This search looks for the pressure that gives Rh (fcc) an electron mean free path at 300 K of 8.42 nm, allowing 0.07 nm. All runs are done in the unnamed code with PBEsol. The available settings are restricted to 0, 4, 8 and 12 GPa.

Run 1 is made at 8 GPa. Result: 9.35 nm.

The value is too high. With a single run the direction is unknown, so a second run follows at 0 GPa, giving 8.45 nm.

The value is within the tolerance. The search ends.